# A search of indium-doped crystals for a given substitution energy

Out of 16 indium-doped crystals, I looked for one with a substitution energy of 3.1 eV, within 0.1 eV. Each candidate was calculated in turn using MACE-MPA-0 in MACE 0.3.16.

The table below lists the distance to the site's neighbours of each candidate, taken from earlier calculations.

```
candidate  crystal structure                                                                defect  mean distance to neighbours (Å)
AgSn2               fluorite                                            In-doped, cell of 24 atoms                           2.9531
SiC              zinc blende                                            In-doped, cell of 32 atoms                           2.1390
KHgAs               P6_3/mmc                                            In-doped, cell of 24 atoms                           2.6529
CuAuSnBi                P3m1                                            In-doped, cell of 36 atoms                           2.8908
Ti2SnC              P6_3/mmc  In-doped, +1.6% biaxial strain in the (0001) plane, cell of 32 atoms                           3.0871
Si4Ge                     Cm                                            In-doped, cell of 30 atoms                           2.5535
MgZn2S3                  R3m                                            In-doped, cell of 48 atoms                           2.5021
ScAuGe                P6_3mc                                            In-doped, cell of 36 atoms                           2.8527
Ga2SbAs                P-4m2                                            In-doped, cell of 32 atoms                           2.7342
Al10WMo                 P312                                            In-doped, cell of 36 atoms                           2.8378
HfSiGe2O8               Pmmm                                            In-doped, cell of 36 atoms                           2.1325
TiMoN2                  P3m1                                            In-doped, cell of 32 atoms                           2.3260
AlGa3Sb4                  Pm                                            In-doped, cell of 32 atoms                           2.8265
GaAlN2                    Cm                                            In-doped, cell of 36 atoms                           2.1268
NaCdP                 P6_3mc                                            In-doped, cell of 24 atoms                           2.6792
Si2Ge                     Cm                                            In-doped, cell of 24 atoms                           2.5616
```

Earlier results for indium-doped crystals show that those with a larger distance to the site's neighbours mostly have a lower substitution energy, and this was used to guide the choice of candidates.

For the first candidate, In-doped Si4Ge, the substitution energy is 1.0 eV. The value is below the target, so the next candidate has a smaller distance to the site's neighbours. This is In-doped GaAlN2 (2.1268 Å), which gives 3.3 eV. A linear estimate based on the last two results suggests a distance to the site's neighbours of about 2.1639 Å. Of the remaining crystals, In-doped SiC (2.1390 Å) lies nearest to this, and its result is 3.1 eV. This is close enough to 3.1 eV to meet the tolerance, so this crystal is the one that was wanted.